We wanted to find the share of Os replaced by Fe at which In3Os (P4_2/mnm) had a density of 10.06 g/cm³, give or take 0.09 g/cm³. For that we ran PBEsol in GPAW. Only the settings 0, 25, 50 and 100 % are admissible for the calculations.

To begin with we ran at 100 %, and the result was 8.18 g/cm³. That first run, at the outermost setting, gave a value that was too low. Nothing lay past it, so we went the other way to 25 %, and the result was 9.58 g/cm³. The direction was right, but we had not gone far enough. We continued to 0 %, which came out at 10.01 g/cm³. This result was close enough to the target of 10.06 g/cm³, and the search ended after three runs.